**Screening of crystals with the half-Heusler structure for a target density**

The task is to identify which of 11 crystals with the half-Heusler structure has a density of 2.54 g/cm³ within 0.30 g/cm³. Candidates are calculated one after another with r2SCAN, using GPAW 26.7.0.

Known values of the mean atomic mass are collected for every candidate in the table below.

```
candidate  mean atomic mass (u)
MnClF                        36
InIrBi                      172
LiAlGe                       36
BaHF                         52
VIrSi                        90
VCoSi                        46
CaHF                         20
ZrCoSb                       91
HfPtSi                      134
InCuPt                      124
HfPdSi                      104
```

The choice of the next candidate was guided by earlier results for crystals with the half-Heusler structure, according to which the density mostly rises with the mean atomic mass. The first candidate is InIrBi, for which a density of 12.40 g/cm³ is obtained. This result is too high, so a crystal with a lower mean atomic mass is taken next: VCoSi, with a mean atomic mass of 46 u. It gives 5.83 g/cm³. As the value exceeds the target, a candidate with a lower mean atomic mass is chosen, namely CaHF (20 u), which yields 2.50 g/cm³. As this value lies within the tolerance of the target, the search among the crystals was concluded with this candidate.